The aim of this search is to find the strain along [001] under uniaxial stress at which the volume per atom of SrO (rock salt) reaches 17.27 Å³, within 0.02 Å³. The question is answered with SCAN calculations in GPAW 26.7.0. The calculations are possible at the settings -2, -1, 0 and +1 % and at no others.

The initial run is made at -1 % and gives 17.08 Å³. Stretching a crystal usually gives it more volume, as is known from physics. With the current value too low, this fixes the side on which the next setting lies, and +1 % was therefore run. Its result was 17.28 Å³. This is within the tolerance, and the search ends here after two runs. By interpolation between the calculated results, exactly 17.27 Å³ would correspond to a setting of about +0.90 %.